### Matching a prescribed elastic constant C11 within a set of crystals with the fcc structure

Using VASP with SCAN, I determine which of 12 crystals with the fcc structure has an elastic constant C11 of 166.6 GPa, to within 20.0 GPa, by calculating one candidate after another.

Before starting, I collect the known mean nearest-neighbour distance of each candidate from earlier calculations in a table.

```
candidate  mean nearest-neighbour distance (Å)
Al                                       2.832
Zr                                       3.201
Fe                                       2.405
Ag                                       2.883
Ni                                       2.445
Pt                                       2.755
Cu                                       2.516
Ir                                       2.678
Au                                       2.891
Ru                                       2.650
Pd                                       2.753
Rh                                       2.672
```

In earlier results for crystals with the fcc structure, the ones with a larger mean nearest-neighbour distance have mostly shown a lower elastic constant C11. This guides which candidate I try next.

1. I begin with Ir and obtain an elastic constant C11 of 714.8 GPa.
2. The last value is too high. I continue with Au, whose mean nearest-neighbour distance of 2.891 Å is larger, and get 179.3 GPa.

The result is close enough to 166.6 GPa, so this crystal is my answer.